The task was to find the biaxial strain in the (001) plane at which the density of LaAl2Ni (Cmmm) reached 5.068 g/cm³, within 0.005 g/cm³. This was determined with SevenNet-l3i5 calculations in SevenNet. No runs could be made outside the settings -0.75, 0, +0.75 and +1.5 %.

Run one was done at 0 % and gave 5.136 g/cm³.

The last result was too high. The next setting, +0.75 %, was chosen on the side indicated by the fact that stretching a crystal usually lowers its density. It gave 5.102 g/cm³.

A linear estimate from the last two results put the target at about +1.50 %. The run was made at +1.5 %, the closest setting, and gave 5.071 g/cm³.

This satisfied the target value, 5.068 g/cm³, within the tolerance. The search was stopped after three runs.

The runs described above are listed below in the order in which they were carried out.

```
strain (%)  density (g/cm³)
0                     5.136
0.75                  5.102
1.5                   5.071
```